PBE calculations with GPAW locate the strain along [100] under uniaxial stress giving Co2SiGe (Pmc2_1) a uniaxial stress of 1.331 GPa (tolerance 0.200 GPa). The accessible settings are restricted to -1.6, -0.8, +0.8 and +1.6 %.

We begin at -1.6 % and obtain -1.622 GPa. With the value too low, the next step follows from physics: more stretching needs more tensile stress. Hence -0.8 %, giving -0.807 GPa. A straight line through the last two runs reaches the target at about +1.30 %. The nearest available setting, +1.6 %, gives 1.427 GPa. This meets the target of 1.331 GPa within tolerance, ending the search after three runs.